The aim here is to find the pressure at which Ga2O3 (Ia-3) has a minimum direct gap of 2.755 eV, within 0.040 eV. The calculations use PBE in Quantum ESPRESSO 7.5. Runs exist for 0, 5, 10 and 20 GPa and for no other settings.

At 0 GPa, the first result is 2.340 eV. At the end of the range, the first run gave a value that is too low. That leaves settings on one side only. Next is 5 GPa, which gives 2.554 eV.

A straight line through the last two runs reaches the target at about 9.7 GPa. The nearest available setting is 10 GPa, which gives 2.752 eV. That is within the tolerance, so the search stops here.